The biaxial strain in the (001) plane is sought at which Hf3Ti2TaN6 (C2/m) has a volume per atom of 10.26 Å³ within 0.04 Å³. Each run is a PET-OMAD-S calculation in UPET 0.3.1. The choice of setting is restricted to -4.5, -3, -1.5 and 0 %.

A first run at -4.5 % yields 10.01 Å³.

So far the value is too low, and stretching a crystal usually gives it more volume. This points to -1.5 %, which gives 10.38 Å³.

A straight line through the last two runs reaches the target at about -2.5 %. The nearest available setting, -3 %, gives 10.19 Å³.

No setting meets the tolerance. The target 10.26 Å³ lies between the results for -3 % and -1.5 %, but neither is close enough. The nearest is -3 %, with 10.19 Å³. Linear interpolation reaches the target at about -2.4 %.